The share of Cs replaced by K at which the lattice parameter c of Cs3ScV2O8 (P-3m1) equals 8.44 Å within 0.04 Å is sought. Calculations are carried out with CHGNet 0.3.0 in the chgnet package. No setting other than 0, 33.3, 66.7 and 100 % can be used in a run.

At 33.3 %, a value of 8.22 Å is obtained in the first run. Because a single run gives no indication of how the setting should be changed to raise the value, a second run is performed at 100 %. The result is 7.62 Å. From a linear estimate based on the last two results, the target is expected near 9 %. The closest setting that can be used is 0 %, where 8.44 Å is obtained. The search therefore ends, the target of 8.44 Å having been reached within the tolerance after three runs.

A complete record of the runs is given in the following table, ordered as they were performed.

```
share replaced (%),c (Å)
33.3,8.22
100,7.62
0,8.44
```